For SnSe2 (CdI2 type), I searched for the shear strain between [11-20] and [0001] that sets its mean nearest-neighbour distance to 2.7763 Å, within 0.0006 Å, using optB88-vdW in CP2K. The settings available to me were limited to 0, +1.12, +2.25 and +3.38 %.

The first calculation, at 0 %, comes out at 2.7841 Å. At the edge of the available range, the first setting gives a value above the target. The search is thus restricted to one side. Setting +1.12 % is tried next and yields 2.7805 Å. The linear estimate from the last two runs is about +2.4 %. The nearest setting I can use is +2.25 %, which gives 2.7765 Å. That result lies within the tolerance, so three runs were all it took.